# The band gap across crystals of space group P4/nmm and a match to the target

I went looking among 8 crystals of space group P4/nmm for one with a band gap of 5.156 eV (tolerance 0.200 eV), running GPAW 26.7.0 with HSE06@PBE on one candidate after another. Before these calculations I had relaxed the crystal structures with r2SCAN+D3(BJ).

For guidance I used the known mean atomic mass of each candidate, given in this table.

| candidate | mean atomic mass (u) |
|---|---|
| SrPbCl4 | 72.77 |
| BaPbF4 | 70.09 |
| PbO | 111.60 |
| SrSnBr4 | 87.66 |
| SrPbF4 | 61.80 |
| Bi2Se2O | 118.38 |
| CdSnO2 | 65.78 |
| SrPbBr4 | 102.41 |

Earlier results for crystals of space group P4/nmm show that those with a higher mean atomic mass mostly have a smaller band gap, so I used that to guide my choice.

I started with SrSnBr4, whose band gap came out at 3.321 eV.

That was too low. I tried SrPbF4 next, with a mean atomic mass of 61.80 u, which is lower, and found 5.250 eV.

So this one fits, and I did not need to look further.